# Screening crystals that contain indium for a target minimum direct gap

Among 10 crystals that contain indium, we search for one with a minimum direct gap of 0.300 eV within 0.040 eV, calculating each candidate separately with AM05 in ABINIT 10.8.3. Before these calculations, all structures were relaxed with a different method, r2SCAN. The candidates, with their known mean atomic mass, are:

```
candidate    structure  mean atomic mass (u)
YSc2InN4          Pmmm                  43.7
Al2Ga3InAs6       P3m1                  69.0
Al2In3As3P2        R3m                  68.5
AlInAsP            R3m                  61.9
Al3InN4             Cm                  31.5
Al5InSb4As2       P3m1                  73.9
AlIn5As2P4        P3m1                  72.9
Al2Ga3InP6        P3m1                  47.0
InAlN2          Pmc2_1                  42.5
In3AsP2          I-4m2                  80.2
```

Earlier results for crystals that contain indium show that those with a higher mean atomic mass mostly have a smaller minimum direct gap. This guides the choice of the next candidate.

The first candidate is AlIn5As2P4, whose minimum direct gap comes out as 0.441 eV. To bring the result down, the search picks a crystal with a higher mean atomic mass: Al5InSb4As2 (73.9 u). It gives 0.307 eV. That result matches the target of 0.300 eV, and the search stops after two runs.